To find a band gap of 1.732 eV within 0.100 eV among 11 crystals that contain antimony, we calculated the candidates one at a time with HSE03 in VASP. The crystal structures were relaxed with PBE before these calculations.

We already have the mean atomic mass for all candidates, as shown here:

```
candidate          mean atomic mass (u)
LaSb (rock salt)                    130
Al2GaSb2As (P3m1)                    74
GaFeSb2O6 (R3)                       47
Al3SbAs2 (P3m1)                      59
BiSbO4 (C2/c)                        66
VBi2SbO8 (P-1)                       60
Al3SbAs2 (Imm2)                      59
Al12SbAs8P3 (Cm)                     47
AlSb (rock salt)                     74
Ga3SbAsP (Imm2)                      73
Al6SbAs4P (Cm)                       51
```

The choice is guided by earlier results for crystals that contain antimony, where the band gap is mostly smaller when the mean atomic mass is higher.

We start with Al12SbAs8P3, which gives 1.888 eV.

Since that is too high, we pick Al6SbAs4P, whose mean atomic mass is higher at 51 u. Its result is 1.810 eV.

Al6SbAs4P meets the target with 1.810 eV, after two runs.